Target: a density of 13.68 g/cm³ for Au4SnSb (R3), within 0.05 g/cm³, to be reached by adjusting the pressure. Runs use r2SCAN in VASP 6.6.1. Calculations are available at 0, 2, 4, 6 and 8 GPa and at no other settings.

Starting at 8 GPa: 14.66 g/cm³. Next run: 6 GPa, chosen because the value is too high and pressure raises the density. It gives 14.44 g/cm³.

The last two runs give a linear estimate of about −0.9 GPa. Nearest available: 0 GPa, with 13.66 g/cm³. Close enough to 13.68 g/cm³, and the search stops here.